Among 16 crystals that contain cobalt, we seek one with a density of 10.840 g/cm³ to within 0.200 g/cm³, calculating the density with vdW-DF-cx in VASP 6.6.1 for one candidate at a time.

The table below lists the previously known mean atomic mass of each candidate.

| candidate | structure | mean atomic mass (u) |
|---|---|---|
| FeCoNiPt | Pmmm | 92.14 |
| TiCo | CsCl type | 53.40 |
| CoNi2W2Si4 | P3m1 | 72.93 |
| CoPtO2 | R-3m | 71.50 |
| MnFe2Co2Ni7 | P-4m2 | 57.95 |
| MnFe2Co | Pmmm | 56.39 |
| FeCo | Cmmm | 57.39 |
| MnCo | Cmmm | 56.94 |
| Fe2Co2Ni7Cu | P-4m2 | 58.66 |
| CrFe2Co2Ni7 | P-4m2 | 57.70 |
| In2Co | I4/mcm | 96.19 |
| CoRu | Cmmm | 80.00 |
| MnCo2Si | Heusler | 50.22 |
| Mn2Fe4CoNi | Pmmm | 56.36 |
| Co3Ni3PtW | P-4m2 | 91.47 |
| CoNi2Mo2Si4 | P3m1 | 53.40 |

The choice of candidates is guided by the observation, from earlier results for crystals that contain cobalt, that a higher mean atomic mass tends to coincide with a higher density.

The search starts with FeCoNiPt, yielding 12.750 g/cm³.

With the value too high, a lower mean atomic mass is sought, and CoNi2W2Si4 (72.93 u) is selected. It returns 8.697 g/cm³.

Joining the two most recent results with a straight line indicates a mean atomic mass of roughly 83.09 u. CoRu, at 80.00 u, is the closest remaining choice and returns 10.712 g/cm³.

Agreement with 10.840 g/cm³ is achieved within the tolerance, identifying this crystal as the one sought.